Among 10 crystals that contain zirconium, we look for a volume per atom of 17.8 Å³, within 0.2 Å³. Calculations with PBEsol in GPAW 26.7.0 test the candidates one after another. The table lists the known mean atomic mass of each candidate:

\begin{tabular}{lr}
\hline
candidate & mean atomic mass (u) \\
\hline
Zr3Au (Pm-3n) & 117.7 \\
Zr2InNiAu (Cmmm) & 110.6 \\
LiZrSiAs (P4/nmm) & 50.3 \\
ZrTi2VSi4 (Pmm2) & 43.8 \\
ZrHfTiSiSe8 (I-4) & 81.5 \\
CsRbZrF6 (P-3m1) & 47.1 \\
ZrSiS4 (R-3m) & 41.3 \\
Zr2NbCN2 (I4mm) & 52.6 \\
ZrTi2TaSi4 (Pmmm) & 60.0 \\
Zr3Al3Ag2Pd (P-62m) & 75.2 \\
\hline
\end{tabular}

Among crystals that contain zirconium, a higher mean atomic mass mostly goes with a larger volume per atom. Earlier results show this. We use it to pick the next candidate.

1. First up: LiZrSiAs, with a volume per atom of 16.3 Å³.
2. Too low. We move to a higher mean atomic mass and pick ZrTi2TaSi4 (60.0 u). The result is 15.4 Å³.
3. This goes against the rule of thumb. ZrTi2TaSi4 moved the result away from the target. Other factors matter besides mean atomic mass. The search continues. Since the result falls short of the target, the next candidate has a higher mean atomic mass. I took ZrHfTiSiSe8 (81.5 u) and obtained 21.9 Å³.
4. Next comes a linear estimate: a mean atomic mass of about 67.9 u. That points to Zr3Al3Ag2Pd, whose mean atomic mass is 75.2 u. It gives 17.9 Å³.

That is close enough to 17.8 Å³. The search ends after four runs.